Finding the pressure that gives Pd2Si (P6_3/mmc) a target lattice parameter a

At which pressure does the lattice parameter a of Pd2Si (P6_3/mmc) reach 4.1516 Å, within 0.0010 Å? Calculations with PET-OMat-S in UPET 0.3.1 answer this. Calculations are available only at the following settings: 0, 1.5, 3, 4.5 and 6 GPa.

The search begins at 3 GPa, with a result of 4.1640 Å. The value so far is too high. Since pressure usually shortens the lattice parameters, the next run moves to 6 GPa, which gives 4.1516 Å. The search is complete, since the result now meets the target of 4.1516 Å within the tolerance. It used two runs.